I wanted to find the biaxial strain in the (001) plane at which Ga4Tl4Se7S (Pm) has a mean nearest-neighbour distance of 2.5463 Å (tolerance 0.0010 Å), so I ran UPET 0.3.1 with PET-OMat-S+D3(BJ) at several settings. Runs are possible only at 0, +1, +2 and +3 %.

Starting at 0 %, I got a value of 2.5295 Å.

The last result was too low, and since stretching a crystal usually moves its atoms apart, +1 % was the sensible next setting. That run gave 2.5379 Å.

The last two runs, joined by a straight line, point to about +2.0 %. I went with +2 %, the closest I could do, which gave 2.5462 Å.

That falls within the tolerance, so I did not need further runs. It took three runs in all.

For reference, this table lists every run from above in the order it was made.

```
strain (%)  mean nearest-neighbour distance (Å)
0                                        2.5295
1                                        2.5379
2                                        2.5462
```